## Locating a desired elastic constant C33 among crystals that contain cadmium

The question here is which of 10 crystals that contain cadmium has an elastic constant C33 of 112.8 GPa, within 2.0 GPa. I calculated the elastic constant C33 for one candidate at a time with PET-MAD-S 1.6 in UPET 0.3.1. The table below lists the volume per atom of each candidate, taken from earlier calculations.

```
candidate	structure	volume per atom (Å³)
Zn2Cd2Te3Se	R3m	30.2
Cd2HgSeS2	I-4m2	26.8
Zn5Cd2Te7	R3m	30.3
K2ZnCdBi2	P-6m2	34.7
MgCdSe2	R-3m	21.7
ZnCd4Te5	R3m	33.8
Zn3Cd3Se2S4	P3m1	23.4
CdTe	wurtzite	35.2
Cd8Te4SeS3	P3m1	30.5
CdRuP2	R3m	20.6
```

Earlier results for crystals that contain cadmium show that those with a larger volume per atom mostly have a lower elastic constant C33, and I used this to guide the choice.

A first calculation for ZnCd4Te5 gave 69.9 GPa.

As the result was below the target, the next candidate needed a smaller volume per atom. Cd2HgSeS2, with 26.8 Å³, gave 62.0 GPa.

Against expectation, Cd2HgSeS2 moved the value away from the target, and the volume per atom is therefore not the whole story. To bring the value up, I chose CdRuP2, whose volume per atom is smaller at 20.6 Å³. Its result was 145.7 GPa.

From the last two results, a linear estimate pointed to a volume per atom of about 23.0 Å³. Among the remaining candidates, Zn3Cd3Se2S4 was closest, with 23.4 Å³, and its result was 112.8 GPa.

With this result inside the tolerance, this crystal is the one sought, found after four runs.